Tuning the uniaxial stress of Sc3AlN4 (P-43m) through the strain along [110] under uniaxial stress

The aim is to find the strain along [110] under uniaxial stress at which the uniaxial stress of Sc3AlN4 (P-43m) reaches -1.158 GPa, within 0.200 GPa. Calculations with SevenNet-0+D3(BJ) in SevenNet are used to answer this. The choice is limited to -1.5, -0.75, +0.75 and +1.5 %, because runs were possible only at these settings.

Starting at +1.5 % gives a value of 2.148 GPa.

Up to this point the value was too high. It is known that more stretching needs more tensile stress, so the search moved to -0.75 % and obtained -1.167 GPa. The result lies close enough to -1.158 GPa to count as a match, and the search stopped here.